The question here is what biaxial strain in the (0001) plane brings the mean nearest-neighbour distance of Mg2Zn4Se5S (P3m1) to 2.4649 Å, to within 0.0009 Å. Calculations with MACE-MPA-0+D3(BJ) in MACE answer it. The runs are limited to the following settings: -0.8, 0, +0.8 and +1.6 %.

At 0 % the result is 2.4533 Å.

Stretching a crystal usually moves its atoms apart. Given that the value is too low, +1.6 % is the sensible next setting, and it gives 2.4652 Å. This one is inside the tolerance, and the search ends with two runs.